### Searching among crystals that contain selenium for a target shear modulus

Which of the 10 crystals that contain selenium reaches a shear modulus of 12.11 GPa, within 0.80 GPa? The candidates are calculated in turn with MACE-MPA-0+D3(BJ), using MACE.

The following table gives the formation energy of the candidates, as obtained in earlier calculations.

```
candidate	structure	formation energy (eV/atom)
Sb4Te5Se	P2/m	-0.17
Sb2Se2S	Pnma	-0.31
Ga4Te2SeS	Pm	-0.48
Hf4Se7S	Cm	-1.42
Ga2TeSe	R3m	-0.45
Mo4SeS7	Cm	-0.95
ZnHgSe2	P6_3mc	-0.41
Cd4HgSe5	Cm	-0.50
W2TeSe3	C2/m	-0.46
Al2SeS	P-6m2	-0.77
```

Earlier results for crystals that contain selenium show that those with a higher formation energy mostly have a lower shear modulus. This guides the choice of the next candidate.

The first candidate is Ga4Te2SeS, and its shear modulus comes out as 20.48 GPa. The value is above the target, which points to a higher formation energy. Accordingly, Sb2Se2S (formation energy -0.31 eV/atom) is calculated and gives 12.54 GPa. This crystal is therefore the one that was sought, and the search ends here.